This memo tracks a search: for Ga2CdS4 (spinel), what strain along [001] under uniaxial stress brings the uniaxial stress to -0.4 GPa within 0.1 GPa? Each run uses r2SCAN in VASP 6.6.1. For this study, runs are limited to -2.4, -1.2, +1.2 and +2.4 %, with nothing in between.

Starting point: +1.2 %, which gives 0.4 GPa. So far the result is too high. We know that more stretching needs more tensile stress, so that points to -1.2 % as the next setting. It gives -0.4 GPa. Good enough: it is inside the tolerance band around -0.4 GPa, so no further runs are needed.